### Finding the pressure at which Ti2SnPb3O9 (Cmmm) attains a chosen lattice parameter c

This section concerns the pressure needed for the lattice parameter c of Ti2SnPb3O9 (Cmmm) to reach 3.987 Å, within a tolerance of 0.002 Å. I ran r2SCAN calculations in VASP at successive settings. Calculations can be carried out only at the following settings: 0, 1.5, 3 and 4.5 GPa.

The first run, at 0 GPa, gave 3.997 Å. The value obtained so far was too high. Since pressure usually shortens the lattice parameters, I chose 1.5 GPa as the next setting, which gave 3.986 Å. The result agrees with the target within the tolerance, and the search was complete after two runs.